This search seeks the pressure for which the shortest interatomic distance of Rh (diamond) equals 2.308 Å within 0.002 Å. All runs are PBEsol calculations in the unnamed code. Only the settings 0, 0.7, 3 and 10 GPa are available for calculation.

The search starts at 0 GPa, which gives 2.353 Å. The search has so far given a value that is too high. We used the fact that pressure usually brings the atoms closer together to choose the next setting. That setting is 3 GPa. The result is 2.338 Å. Drawing a straight line through the last two runs gives about 9.00 GPa. At 10 GPa, the nearest available setting, the result is 2.308 Å. This is within the tolerance. The search is complete.